### Dependence of the minimum direct gap of Ba3SrNb2O9 (P-3m1) on biaxial strain in the (0001) plane

The question is which biaxial strain in the (0001) plane gives Ba3SrNb2O9 (P-3m1) a minimum direct gap of 2.85 eV, allowing 0.02 eV. It is settled by PBE calculations in VASP. Runs exist for -1.5, 0, +1.5 and +3 % only.

A first calculation at 0 % returns 2.97 eV. Since one run cannot show the direction, a second is made at −1.5 % after this high value. It returns 3.04 eV. The last two runs, joined by a straight line, point to roughly +2.6 %. +3 % is the closest setting available and yields 2.73 eV. Drawing a straight line through the two latest results puts the target near +1.3 %. At +1.5 %, the nearest setting, the result is 2.86 eV. Here the result is close enough to 2.85 eV to fall within the tolerance, which ends the search.